Tuning the formation energy of AlGa3O6 (R3) through the share of Ga replaced by In

We search for the share of Ga replaced by In that gives AlGa3O6 (R3) a formation energy of -2.036 eV/atom within 0.020 eV/atom. The formation energy is calculated with PBEsol in VASP 6.6.1. Only the settings 0, 33.3, 66.7 and 100 % are available for calculation.

Starting at 0 %, the result is -2.251 eV/atom. A value that is too low at the end of the range leaves only one direction open. This was the case for the first run. The next run used 66.7 %. The calculation gave -2.071 eV/atom. The target has not yet been reached in this direction. The next run is at 100 % and gives -1.993 eV/atom. No available setting meets the target of -2.036 eV/atom within the tolerance. The target falls between the results for 66.7 % and 100 %, which are adjacent settings. Of these two, 66.7 % comes closest, with -2.071 eV/atom. Linear interpolation places the target at about 82 %.